Which of 10 crystals that contain aluminium has a minimum direct gap of 1.656 eV, within 0.100 eV? The minimum direct gap is calculated with LDA in VASP, one candidate at a time.

The table gives the volume per atom of the candidates, known from earlier calculations.

| candidate | volume per atom (Å³) |
|---|---|
| SrZrAl2O6 (R32) | 9.920 |
| Al2CO (P-6m2) | 10.285 |
| AlGa2InAs4 (Amm2) | 23.494 |
| AlGa4In3P8 (R3m) | 21.587 |
| AlAs (wurtzite) | 22.483 |
| Al4TeSe2S (P3m1) | 24.608 |
| LaAlO3 (P-6m2) | 15.994 |
| AlGeTe3 (P-31m) | 28.581 |
| AlGaSbAs (R3m) | 25.150 |
| AlBiO3 (R3c) | 10.685 |

Among crystals that contain aluminium, a larger volume per atom has mostly gone with a smaller minimum direct gap in earlier results, and the search uses this as a guide. The first candidate is AlGaSbAs, with a minimum direct gap of 0.427 eV. Since the value lies below the target, LaAlO3 is chosen next for its smaller volume per atom of 15.994 Å³. It yields 2.156 eV. This is too high, so the next candidate has a larger volume per atom: AlAs, at 22.483 Å³. It gives 1.723 eV. This is the crystal that was looked for, and the search stops here.